For Ta2Al3C4 (P6_3/mmc), the pressure is varied until the mean nearest-neighbour distance equals 2.024 Å within 0.001 Å. All runs use PBEsol in VASP 6.6.1. Runs are restricted to the settings 0, 2.5, 5, 7.5 and 10 GPa.

At 0 GPa, the first result is 2.049 Å.

The value so far is too high. Since pressure usually brings the atoms closer together, 2.5 GPa was run next. It gave 2.043 Å.

The last two runs, joined by a straight line, point to about 10.4 GPa. At 10 GPa, the nearest available, 2.024 Å is obtained.

With this, the target of 2.024 Å is matched within the tolerance. The search ends here.

The table below lists the runs described above, in the sequence in which they were performed.

| pressure (GPa) | mean nearest-neighbour distance (Å) |
|---|---|
| 0 | 2.049 |
| 2.5 | 2.043 |
| 10 | 2.024 |